**Biaxial strain in the (11-20) plane and the volume per atom of Ta2Nb3MoC6 (P3m1)**

At which biaxial strain in the (11-20) plane does the volume per atom of Ta2Nb3MoC6 (P3m1) reach 11.05 Å³, within 0.02 Å³? Calculations with PET-OMat-S in UPET answer this. Only the settings -3, -2, -1 and 0 % are available for runs.

First, a run at 0 %. It gives 11.20 Å³. The value so far is too high. It is known that stretching a crystal usually gives it more volume. The next run therefore used −1 % and gave 11.06 Å³. The result lies within the tolerance. No further runs are needed.